One at a time, 12 crystals of space group Fd-3m are calculated with PET-MAD-S 1.6 in UPET until one shows an elastic constant C12 of 89.82 GPa, within 3.00 GPa.

The table below summarises the mean nearest-neighbour distance of the candidates, known from earlier calculations.

```
candidate	mean nearest-neighbour distance (Å)
SnS2	2.5791
V2Pb2O7	1.9943
SiO2	1.6025
GeO2	1.7125
LiGa	2.6760
LiTl	3.0542
LiCd	2.8876
SnSe2	2.7214
AlCd	2.9368
Al3Te4	2.7162
In3Te4	2.9060
TiS2	2.4266
```

Since earlier results for crystals of space group Fd-3m show a larger mean nearest-neighbour distance mostly going with a lower elastic constant C12, the candidates are chosen accordingly.

The first candidate is SnSe2, and its elastic constant C12 comes out as 29.38 GPa.

That is too low, so a crystal with a smaller mean nearest-neighbour distance comes next: V2Pb2O7, whose mean nearest-neighbour distance is 1.9943 Å. It gives 99.35 GPa.

Since the result is too high, the next candidate has a larger mean nearest-neighbour distance. This is TiS2, at 2.4266 Å, and it gives 35.46 GPa.

Taken together, the results so far and the rule guiding the search place the sought crystal at a mean nearest-neighbour distance between 1.9943 Å and 2.4266 Å. None of the candidates not yet computed falls in that range, so the search closes after three runs without a match. The nearest value came from V2Pb2O7, at 99.35 GPa.